For In3Ag (I4/mmm), the in-plane stress depends on the biaxial strain in the (001) plane. Runs with PBEsol in GPAW find the biaxial strain in the (001) plane that gives -1.8 GPa, within 0.2 GPa. Only the settings -2, -1, +1 and +2 % can be computed.

The search starts at +2 %. The result is 1.9 GPa. The value is too high. We know that more stretching needs more tensile stress. So we move to -1 %. The result is -1.0 GPa.

A linear estimate from the last two runs gives about -1.8 %. The run is made at -2 %, the nearest setting. Result: -1.7 GPa. This is within the tolerance. The search ends.

The table gives every run in sequence.

```
strain (%),in-plane stress (GPa)
2,1.9
-1,-1.0
-2,-1.7
```